Controlling the lattice parameter a of Sc2SeO2 (I4/mmm) through the pressure

Calculations with PBEsol in the unnamed plane-wave code were used to establish the pressure at which Sc2SeO2 (I4/mmm) attained a lattice parameter a of 3.499 Å, with a tolerance of 0.006 Å. The grid of settings comprised 0, 5, 10 and 15 GPa only.

The initial setting was 0 GPa, giving 3.584 Å.

The value obtained so far was too high. Since pressure usually shortens the lattice parameters, the next run used 5 GPa, which gave 3.539 Å.

A linear estimate from the last two runs placed the target near 9.4 GPa, so the next run was made at 10 GPa, the closest available setting. It gave 3.502 Å.

The result met the target of 3.499 Å within the tolerance, so no further runs were made.